We look for the pressure that brings the mean nearest-neighbour distance of Zn2HgSe3 (Immm) to 2.561 Å (tolerance 0.003 Å), calculating with PET-OMAD-S in UPET. Only a fixed set of settings can be run here: 0, 2.5, 5 and 7.5 GPa.

The first run, at 0 GPa, gives 2.623 Å. The value so far is too high. Since pressure usually brings the atoms closer together, the next setting to try is 5 GPa. It gives 2.577 Å.

A linear estimate from the last two points puts the target near 6.7 GPa. We run the closest available setting, 7.5 GPa, and get 2.559 Å. That matches 2.561 Å within the tolerance, so no more runs are needed.